**Finding the biaxial strain in the (110) plane that gives TiSiC2 (P-4m2) a chosen density**

At which biaxial strain in the (110) plane does the density of TiSiC2 (P-4m2) come to 3.592 g/cm³? The tolerance is 0.004 g/cm³. To answer this, I ran PBEsol calculations in VASP. The set of possible settings is -2, -1, 0, +1 and +2 %, and no others can be run.

At 0 %, the first run gives 3.568 g/cm³.

So far the result is too low. Since stretching a crystal usually lowers its density, the next setting should be −1 %. The run with −1 % gives 3.591 g/cm³. This result is within the tolerance of the target. The search ends here.